Progress report: searching crystals of space group Cmc2_1 that contain sulfur for a chosen formation energy

The question is which of 15 crystals of space group Cmc2_1 that contain sulfur has a formation energy of −0.70 eV/atom, within 0.03 eV/atom. We calculate the formation energy with PBEsol in GPAW, one candidate at a time.

Earlier calculations already give the volume per atom for every candidate. These values are collected here.

```json
[
  {"candidate": "Cd3SeS2", "volume per atom (Å³)": 25.7},
  {"candidate": "Ag2GeS3", "volume per atom (Å³)": 21.6},
  {"candidate": "Mg2PbSe2S", "volume per atom (Å³)": 28.0},
  {"candidate": "MnS", "volume per atom (Å³)": 19.4},
  {"candidate": "Li2S3", "volume per atom (Å³)": 18.2},
  {"candidate": "GeSnS2", "volume per atom (Å³)": 22.1},
  {"candidate": "Mg2HgSe2S", "volume per atom (Å³)": 25.8},
  {"candidate": "RbKS3", "volume per atom (Å³)": 27.4},
  {"candidate": "MoCS", "volume per atom (Å³)": 11.5},
  {"candidate": "Zn2CdS3", "volume per atom (Å³)": 20.9},
  {"candidate": "Mg2CdSe2S", "volume per atom (Å³)": 25.5},
  {"candidate": "Na2S3", "volume per atom (Å³)": 20.6},
  {"candidate": "Si2P2S", "volume per atom (Å³)": 19.6},
  {"candidate": "Mg2ZnSe2S", "volume per atom (Å³)": 23.6},
  {"candidate": "Na2Se2S", "volume per atom (Å³)": 23.0}
]
```

A useful guide comes from earlier results for crystals of space group Cmc2_1 that contain sulfur: where the volume per atom is larger, the formation energy is mostly lower. For the first candidate, Zn2CdS3, the result is −0.76 eV/atom. The result is below the target, which points to a crystal with a smaller volume per atom. Next is Si2P2S (19.6 Å³), giving −0.27 eV/atom. The last two results define a straight line that reaches the target at a volume per atom of about 20.7 Å³. Among those left, Na2S3 is closest (20.6 Å³), and its result is −0.70 eV/atom. This crystal is the one we were looking for, so the search stops here.